Goal: find which of 15 crystals of space group Pmm2 has a minimum direct gap of 1.476 eV, within 0.060 eV. We calculate the minimum direct gap one candidate at a time with PBE in VASP.

Each candidate's mean nearest-neighbour distance is known from previous calculations and listed below.

```
candidate,mean nearest-neighbour distance (Å)
AlGaIn2AsP3,2.4592
Ca2Li2AsP,2.6568
HfTiPb2Se6,2.5765
AlGa3As2P2,2.4188
Ca2TaBiO6,2.0635
Ba2Li2AsP,2.8505
Sr2TaBiO6,2.1051
Li2TaNbO6,1.9392
Zr2SO3,2.1016
Mg3HgSe2S2,2.5234
Li2TiMoO6,1.8213
MgZn3Te4,2.6949
Hf3GeO8,1.9593
ZrHf2SnO8,2.0592
Sr2Li2AsP,2.7520
```

The choice is guided by earlier results for crystals of space group Pmm2, where a larger mean nearest-neighbour distance mostly came with a smaller minimum direct gap. Starting with AlGaIn2AsP3: 0.825 eV. Too low, so we chose Sr2TaBiO6, with a smaller mean nearest-neighbour distance of 2.1051 Å. It gives 2.217 eV. Since the value exceeds the target, the next candidate is AlGa3As2P2, whose mean nearest-neighbour distance is larger at 2.4188 Å. Its result is 1.093 eV. After three runs, the search ends without a suitable crystal. By the guiding rule and what we've computed, its mean nearest-neighbour distance should lie between 2.1051 Å and 2.4188 Å. No untried candidate does. The best we got was 1.093 eV, for AlGa3As2P2.